## Search over biaxial strain in its plane for a target film height of TiSn2Se6 (single layer)

This search looked for the biaxial strain in its plane that brought the film height of TiSn2Se6 (single layer) to 3.23 Å, within 0.01 Å, using PBEsol calculations in VASP 6.6.1. No runs were possible at settings other than 0, +1, +2 and +4 %.

The search began at +1 %, which gave 3.20 Å. The result lay below the target, and a second point was needed to find the direction. At +4 % the value was 3.11 Å.

A linear estimate from the last two runs put the target at about 0.0 %, so the next run was at 0 %, the closest setting available. It gave 3.22 Å. Since this lay within the tolerance, the search was complete.